We searched for the biaxial strain in the (010) plane at which the minimum direct gap of BN (Fmm2) equals 4.230 eV to within 0.020 eV. All runs used LDA as implemented in SIESTA 5.4.2. Runs can be performed at 0, +1.5, +3 and +4.5 %, and at no other setting.

The first run, at +4.5 %, gave 4.027 eV. The search began at an extreme setting. That run gave a value below the target. All remaining candidates therefore lie on one side. The next run, at +1.5 %, gives 4.244 eV. This run, at +1.5 %, gave 4.244 eV and met the target. In total, the search took two runs.